The aim is to find the biaxial strain in the (0001) plane at which GaAlN2 (P3m1) has a mean nearest-neighbour distance of 1.9255 Å, within 0.0020 Å. Each run is a PET-OMat-S calculation in UPET 0.3.1. Runs can only be done at -2, -1, 0, +1 and +2 %.

Starting at +1 %, the calculation gives 1.9285 Å. The current result is too high, and stretching a crystal usually moves its atoms apart. The search therefore continues with 0 %, which gives 1.9206 Å. The search ends without a match. Between 0 % and +1 %, two adjacent settings, the result passes 1.9255 Å, yet neither lands within the tolerance. +1 % comes closest, giving 1.9285 Å. Interpolating linearly between them gives a setting of about +0.6 %.